In this exercise, the ionisation energy of 13 single layers is calculated candidate by candidate with HSEsol in VASP 6.6.1, until one is found at 5.63 eV within 0.10 eV. All structures entered the calculations in the form obtained from an earlier relaxation with PBEsol.

The band gap of each candidate is known from earlier calculations and is listed in the following table.

```
candidate  band gap (eV)
Hf2Se3S            1.176
TiS2               0.498
W3MoSe8            2.089
PtTe2              1.125
PbSb2Te4           1.107
SnPHS3             2.788
CaCdCl4            5.559
Hf4Se3S5           1.345
BiBr3              3.790
Ge4Se3S            1.405
CrI3               2.116
TlF                4.494
W3MoTe8            1.644
```

Since earlier results for single layers show that a larger band gap mostly accompanies a higher ionisation energy, we let the band gap guide the choice.

The first calculation, for SnPHS3, yields an ionisation energy of 6.29 eV.

The result exceeds the target. We therefore turn to W3MoSe8, whose band gap is smaller at 2.089 eV, and obtain 5.61 eV.

This meets the requirement, and the search is complete after two runs.